Among 11 films that contain aluminium, one with a band gap of 1.035 eV ± 0.060 eV is to be found. r2SCAN calculations in VASP 6.6.1 are made for one candidate at a time.

Values of mean nearest-neighbour distance, known for each candidate from previous calculations, are summarised in the following table.

\begin{tabular}{lrrr}
\hline
candidate & crystal structure & film & mean nearest-neighbour distance (Å) \\
\hline
Al2Cu(11-20) & CdI2 type & 4.3 Å & 2.52 \\
LuScAlN3(010) & Imm2 & 9.0 Å & 2.13 \\
AlGaInP3(010) & Cm & 5.9 Å & 2.37 \\
TiAl(100) & P4/nmm & 7.0 Å & 2.72 \\
Sc2Al(10-10) & P6\_3/mmc & 16.8 Å & 2.89 \\
AlBN2(010) & Cm & 6.7 Å & 1.54 \\
AlAs(110) & zinc blende & 8.0 Å & 2.43 \\
AlIn2SbP2(010) & Imm2 & 4.3 Å & 2.46 \\
Al2Ni(100) & C2/m & 19.3 Å & 2.48 \\
Al2Ru(010) & Fddd & 6.0 Å & 2.55 \\
Al2GaAs2P(010) & Imm2 & 11.9 Å & 2.39 \\
\hline
\end{tabular}

The candidates were chosen with the help of a trend seen in earlier results for films that contain aluminium: where the mean nearest-neighbour distance is larger, the band gap is mostly smaller.

1. The search is started with Al2Cu(11-20). Its band gap is found to be 0.000 eV.
2. The result is below the target. LuScAlN3(010), whose mean nearest-neighbour distance is smaller (2.13 Å), is calculated next, and 1.020 eV is obtained.

The search is complete at this point. The crystal sought is this one, found after two runs.